We search among 14 crystals that contain germanium for one with a longitudinal speed of sound of 4.538 km/s. A difference of 0.200 km/s is allowed. Each candidate is calculated in turn with PET-OMat-S in UPET. Each candidate's mean atomic mass is known in advance. It is listed below.

| candidate | structure | mean atomic mass (u) |
|---|---|---|
| Si5Ge8Sn3 | Cm | 67.35 |
| TiMoSi3Ge | Amm2 | 50.12 |
| Li2CdGeTe4 | I-42m | 88.66 |
| Fe5GeB2 | I4/mcm | 46.68 |
| ZrCoGe2 | Pmc2_1 | 73.85 |
| HfNbSiGe | P2_1/m | 93.03 |
| Ni7PtSi3Ge | Pm | 63.57 |
| Ti2V2SiGe3 | Fmm2 | 55.45 |
| SiGe4Sn | Imm2 | 72.89 |
| CoPtGe | half-Heusler | 108.88 |
| Al3Mo3SiGe2 | C2 | 60.24 |
| Tl2GeTe | I-42d | 152.25 |
| Si3GeC2 | P3m1 | 30.15 |
| Ta3Si4Ge2 | C2 | 88.94 |

Earlier results for crystals that contain germanium show a pattern. Those with a higher mean atomic mass mostly have a lower longitudinal speed of sound. We use this to choose the next candidate. First we calculate Li2CdGeTe4. Its longitudinal speed of sound is 3.014 km/s. Too low. We need a lower mean atomic mass, so we take Ti2V2SiGe3 (55.45 u). It gives 5.897 km/s. A linear estimate through the two most recent results gives a mean atomic mass of about 71.10 u. Of the candidates still available, SiGe4Sn lies nearest at 72.89 u, and its result is 4.644 km/s. This crystal meets the target of 4.538 km/s. The search ends after three runs.